We look for the pressure that brings the density of PbTe (rock salt) to 8.52 g/cm³ (tolerance 0.02 g/cm³), using PBEsol in Quantum ESPRESSO. Runs are possible only at 0, 0.5, 1 and 2 GPa.

A run at 0 GPa opens the search with 8.35 g/cm³.

The current result is too low. It is known that pressure raises the density. This points to 1 GPa, which gives 8.52 g/cm³. The value falls within the tolerance. No further run is needed.